**Screening crystals that contain niobium by elastic constant C33**

Which of 11 crystals that contain niobium reaches an elastic constant C33 of 865 GPa, within 30 GPa? We answer this with LDA in SIESTA, calculating one candidate at a time.

From earlier calculations, the volume per atom of every candidate is known:

| candidate | structure | volume per atom (Å³) |
|---|---|---|
| NbInS4 | R-3m | 19.4 |
| TaNbSi2 | P4/mmm | 16.3 |
| NbN | NiAs type | 10.3 |
| BaSrNb2O6 | P4/mmm | 13.0 |
| TaNbGe2 | P4/mmm | 17.4 |
| TaNb3S8 | R3m | 18.1 |
| NbVN2 | P-3m1 | 9.4 |
| Sr2TiNbO6 | P4/mmm | 12.2 |
| NbS | NiAs type | 15.0 |
| NbP | I4_1md | 15.4 |
| NbN | WC type | 10.5 |

For crystals that contain niobium, earlier results link a larger volume per atom to a lower elastic constant C33 in most cases, and the choice of the next candidate follows this trend.

We start with BaSrNb2O6, whose elastic constant C33 comes out as 416 GPa.

To raise the value, the next candidate is NbVN2, with a smaller volume per atom of 9.4 Å³. It gives 846 GPa.

This crystal meets the target, and the search ends.